Setting the density of Ga5InSbAs5 (P3m1) by biaxial strain in the (0001) plane

For Ga5InSbAs5 (P3m1), the biaxial strain in the (0001) plane is varied until the density equals 5.47 g/cm³ within 0.01 g/cm³. Each run is an r2SCAN calculation in VASP. Calculations can be carried out for -1, 0, +1 and +2 % only, and at no other setting.

At 0 %, the first result is 5.38 g/cm³. Status: too low. Because stretching a crystal usually lowers its density, the search moves to -1 %, which yields 5.47 g/cm³. This is within tolerance of the target, and the search ends.